Using PBEsol in the unnamed plane-wave code, we calculate the elastic constant C13 of 14 crystals that contain barium one at a time until one comes to 23.9 GPa, within 3.0 GPa. From earlier calculations, the candidates have these values of volume per atom:

| candidate | structure | volume per atom (Å³) |
|---|---|---|
| BaNaZr2O6 | P4/mmm | 14.40 |
| BaAl3Cu | I4mm | 21.29 |
| Ba2ZrPbO6 | P4/mmm | 15.08 |
| Ba2ScTaO6 | P4/mmm | 13.77 |
| BaIn2AuGe | I4mm | 25.16 |
| Ba3ZrNb2O9 | P-3m1 | 13.86 |
| Ba3Zr2HfO9 | P-3m1 | 14.53 |
| BaCa3Sb2O | I4mm | 27.51 |
| Ba3Sc2O6 | I4/mmm | 16.34 |
| BaSc2B2O7 | R32 | 17.48 |
| Ba2Mn2As2O | P6_3/mmc | 23.05 |
| Ba3ZrTi2O9 | P-3m1 | 13.16 |
| Ba2ZrNbO6 | P4/mmm | 14.06 |
| Ba2Fe2Se2OF2 | I4/mmm | 18.30 |

Among crystals that contain barium, a larger volume per atom has mostly gone together with a lower elastic constant C13 in earlier results, and we use this to choose.

We start with Ba3Zr2HfO9, whose elastic constant C13 comes out as 106.8 GPa.

To bring the value down, we pick BaIn2AuGe, whose volume per atom of 25.16 Å³ is larger. This yields 48.6 GPa.

The value exceeds the target, so we turn to a crystal with a larger volume per atom. For BaCa3Sb2O, at 27.51 Å³, the result is 24.7 GPa.

This is the crystal we were looking for, and the search ends here.